Using VASP with PBEsol, the workflow calculates the ionisation energy of 10 films with (11-20) faces one by one until it finds a value of 5.11 eV, within 0.06 eV. Structural relaxation was carried out earlier with r2SCAN, and the relaxed structures served as input for these calculations. Each candidate's band gap has been calculated before, and the table below summarizes these results.

| candidate | crystal structure | film | band gap (eV) |
|---|---|---|---|
| InGaZnO4(11-20) | R3m | 8.2 Å | 1.369 |
| Si2GeSn(11-20) | P3m1 | 4.1 Å, H-capped | 2.415 |
| CdSiSbN(11-20) | P3m1 | 9.8 Å | 0.682 |
| Rb2PtC2(11-20) | P-3m1 | 8.2 Å | 0.522 |
| CsGeCl3(11-20) | R3m | 11.6 Å | 2.695 |
| AlBPN(11-20) | P3m1 | 9.5 Å | 1.553 |
| LiTaO3(11-20) | R3c | 5.2 Å | 3.924 |
| MgCdSe2(11-20) | R3m | 6.5 Å | 1.982 |
| ScInN2(11-20) | P3m1 | 3.6 Å | 1.550 |
| MgS2(11-20) | R-3m | 21.9 Å | 0.977 |

For films with (11-20) faces, a larger band gap has mostly been found together with a higher ionisation energy in earlier results. The search uses this to decide which candidate to calculate next.

Beginning with MgCdSe2(11-20), the workflow obtains an ionisation energy of 5.85 eV. This is too high, so the next candidate should have a smaller band gap. The choice is InGaZnO4(11-20), whose band gap is 1.369 eV, and it gives 6.03 eV. Against the rule of thumb, the result for InGaZnO4(11-20) lies further from the target than before, so the band gap does not account for everything. The search proceeds. Since the result lies above the target, a crystal with a smaller band gap is taken next: Rb2PtC2(11-20), at 0.522 eV, which gives 2.42 eV. A straight line through the last two results puts the target at a band gap of about 1.153 eV. Of the remaining candidates, MgS2(11-20) comes closest with 0.977 eV, and it gives 5.10 eV. Since the result lies within the tolerance around the target of 5.11 eV, this crystal is the one sought, and the search is complete.